This search covers 14 crystals that contain boron. The goal is a Grüneisen parameter of 1.75, within 0.04. Candidates are calculated one at a time with PBEsol in VASP.

The shear modulus of each candidate was calculated earlier. The next table gives these values.

| candidate | shear modulus (GPa) |
|---|---|
| AlMoB (Cmcm) | 150.2 |
| MoB (I4_1/amd) | 217.6 |
| LuZr2B6 (R-3m) | 227.8 |
| InB2N3 (P3m1) | 108.1 |
| TaNb2B6 (R-3m) | 223.7 |
| CaSnB2O6 (R-3) | 60.5 |
| CuBTe2 (I-42d) | 44.8 |
| B3SbAs2 (Imm2) | 110.2 |
| Y3ScB8 (P6/mmm) | 165.7 |
| YNi2B2C (I4/mmm) | 78.8 |
| B4As3N (P-43m) | 148.2 |
| AlB2P3 (Imm2) | 92.8 |
| In3BP4 (P-43m) | 40.8 |
| InBAs2 (P-4m2) | 43.6 |

We know something about crystals that contain boron from earlier results. Their shear modulus and Grüneisen parameter mostly rise together. So a candidate with a higher shear modulus likely has a larger Grüneisen parameter. We begin with AlMoB, which gives 1.60. This is too low. So we pick a crystal with a higher shear modulus: Y3ScB8, with 165.7 GPa. It gives 1.23. With Y3ScB8, the result moved in the wrong direction. The rule of thumb failed here. Other factors besides the shear modulus must matter. The search goes on. We are below the target. Next is TaNb2B6, with a higher shear modulus of 223.7 GPa. Its result is 1.76. The result is close enough to the target. This crystal is the answer.